## Tuning the density of BeTe (zinc blende) by pressure

For BeTe (zinc blende) I look for the pressure that brings the density to 5.399 g/cm³ within 0.006 g/cm³. The runs are GFN1-xTB calculations done in tblite 0.8.0. Only the settings 0, 0.5, 1, 1.5 and 2 GPa are open to calculation.

At 0 GPa the result is 5.295 g/cm³. The value so far is too low. Since pressure raises the density, I move to 0.5 GPa, which gives 5.325 g/cm³. Drawing a straight line through the two latest results, I expect the target at roughly 1.73 GPa. The nearest setting I can use is 1.5 GPa. It gives 5.383 g/cm³. From the last two runs, a straight line points to about 1.78 GPa. At 2 GPa, the nearest available setting, the result is 5.411 g/cm³. The target of 5.399 g/cm³ lies between the results for 1.5 GPa and 2 GPa, which are neighbouring settings, but neither result is within the tolerance. The closest is 2 GPa, with 5.411 g/cm³. A straight line between the two results reaches the target at about 1.79 GPa.